Dependence of the mean nearest-neighbour distance of NiPtGe2 (Pmc2_1) on strain along [010] under uniaxial stress

The question addressed here is at which strain along [010] under uniaxial stress the mean nearest-neighbour distance of NiPtGe2 (Pmc2_1) comes to 2.4111 Å within 0.0003 Å. Calculations with PBEsol in CP2K 2026.2 provide the answer. Calculations are available only at the settings -2.4, -1.2, 0, +1.2 and +2.4 %.

The search begins at +2.4 %, where the result is 2.4180 Å.

The value obtained so far is too high. Since stretching a crystal usually moves its atoms apart, the next run uses +1.2 %, which gives 2.4152 Å.

By a linear estimate through the last two points, the target lies at about -0.6 %. The next run therefore uses 0 % and gives 2.4129 Å.

Following a straight line through the two latest results leads to about -0.9 %. The nearest setting, -1.2 %, produces 2.4117 Å.

The value moved toward the target without reaching it, and the search continues further at -2.4 %, which gives 2.4100 Å.

The search ends without a setting that satisfies the tolerance. The results for -2.4 % and -1.2 %, adjacent among the available settings, bracket the target of 2.4111 Å without falling within the tolerance of it. The closest result is 2.4117 Å, obtained with -1.2 %. A straight line between the two results meets the target near -1.6 %.